Calculations at the PBEsol level with VASP 6.6.1 were used to find the strain along [010] under uniaxial stress for which the volume per atom of FePd2Pt (Pmmm) equals 14.04 Å³ to within 0.01 Å³. Runs can be performed only at the settings -1.6, -0.8, 0, +0.8 and +1.6 %, and no intermediate values are accessible.

A value of 14.11 Å³ resulted from the initial run at +0.8 %.

The value obtained so far was too high. Since stretching a crystal usually gives it more volume, the search moved to 0 %, which gave 14.09 Å³.

From a straight line through the two most recent points, the target is expected at about −2.00 %. The run at −1.6 %, the nearest available setting, yielded 14.04 Å³.

This is within the tolerance, and the search was therefore ended.